## A target minimum direct gap among crystals that contain sulfur

Which of 12 crystals that contain sulfur has a minimum direct gap of 2.291 eV, within 0.080 eV? The minimum direct gap is calculated with LDA in SIESTA 5.4.2 for one candidate at a time. Already known for each candidate is the mean atomic mass, given in the following table.

\begin{tabular}{lr}
\hline
candidate & mean atomic mass (u) \\
\hline
ZrSeS (P3m1) & 67 \\
CdZnS2 (R3m) & 60 \\
RuS2 (Pa-3) & 55 \\
BeHgS2 (P3m1) & 68 \\
Na3AsS3 (R3c) & 34 \\
AlSiPS (P3m1) & 30 \\
Mg2In2Te2S3 (P-3m1) & 70 \\
Zn3HgPbS5 (R3m) & 76 \\
Mg6SeS5 (P3m1) & 32 \\
Mg2Sn2SeS3 (Cm) & 58 \\
BeSO4 (F-43m) & 18 \\
Zn5TeSe3S (Imm2) & 72 \\
\hline
\end{tabular}

Since earlier results for crystals that contain sulfur show a higher mean atomic mass mostly going with a smaller minimum direct gap, the candidates are chosen accordingly. To begin with, Zn3HgPbS5 is calculated and yields 1.178 eV. Next, because the value is too low, comes CdZnS2, whose mean atomic mass of 60 u is lower. Its result is 1.451 eV. With the result below the target, RuS2 is chosen for its lower mean atomic mass of 55 u. It gives 0.658 eV. Here the rule of thumb fails: RuS2 moved the result away from the target, and the mean atomic mass is clearly not all that counts. The search proceeds. With the result below the target, Na3AsS3 is chosen for its lower mean atomic mass of 34 u. It gives 2.236 eV. The crystal thus meets the target within the tolerance, and the search ended.